For GeSn (R-3m) we are looking for the biaxial strain in the (0001) plane that gives a mean nearest-neighbour distance of 2.5572 Å, with a tolerance of 0.0020 Å. The calculations use LDA in VASP 6.6.1. Keep in mind that runs are possible only at -1.5, 0, +1.5 and +3 %, and at no other setting.

A first run at 0 % gives 2.5440 Å.
The value so far is too low. We know that stretching a crystal usually moves its atoms apart, so the next setting should be on the side this points to. That is +3 %, and it gives 2.5747 Å.
From the last two runs, a linear estimate says about +1.3 %. We go to +1.5 %, as close as we can get, and the result is 2.5586 Å.
The answer is +1.5 %, with 2.5586 Å. That makes three runs altogether.

Laid out in order, the runs look like this.

| strain (%) | mean nearest-neighbour distance (Å) |
|---|---|
| 0 | 2.5440 |
| 3 | 2.5747 |
| 1.5 | 2.5586 |